For a set of 11 crystals of space group C2/m, the task is to find one with a mean nearest-neighbour distance of 2.60 Å, within 0.02 Å. Candidates are calculated one by one with PBE in the unnamed plane-wave code. The candidates and their known mean atomic masses are listed in the table.

<table>
<tr><th>candidate</th><th>mean atomic mass (u)</th></tr>
<tr><td>NaMnO2</td><td>27.48</td></tr>
<tr><td>Fe3Ni2Pt</td><td>80.00</td></tr>
<tr><td>Hf5N5O2</td><td>82.87</td></tr>
<tr><td>Sc3Ga2N5</td><td>34.43</td></tr>
<tr><td>FePd</td><td>81.13</td></tr>
<tr><td>Ti5TlSe8</td><td>76.82</td></tr>
<tr><td>Pb5Se3S2</td><td>133.70</td></tr>
<tr><td>Ti5SnC6</td><td>35.84</td></tr>
<tr><td>TiW2</td><td>138.52</td></tr>
<tr><td>MnFe2CoNi2Pt2</td><td>91.64</td></tr>
<tr><td>Sc5In2N7</td><td>39.46</td></tr>
</table>

The next candidate was chosen using a trend from earlier results for crystals of space group C2/m: a higher mean atomic mass mostly goes with a larger mean nearest-neighbour distance.

1. The first calculation, for Pb5Se3S2, gives 3.04 Å.
2. Since the value is too high, the next candidate is Fe3Ni2Pt, with a lower mean atomic mass of 80.00 u. Its result is 2.56 Å.
3. The last two results give a linear estimate of about 84.48 u for the mean atomic mass. Among the candidates left, Hf5N5O2 is closest with 82.87 u, and its result is 2.18 Å.
4. Hf5N5O2 moves the result away from the target instead of closer, so other factors besides the mean atomic mass matter. The search goes on. Since the value is too low, the next candidate is MnFe2CoNi2Pt2, with a higher mean atomic mass of 91.64 u. Its result is 2.61 Å.

This is within the tolerance, and the search ended after four runs with this crystal.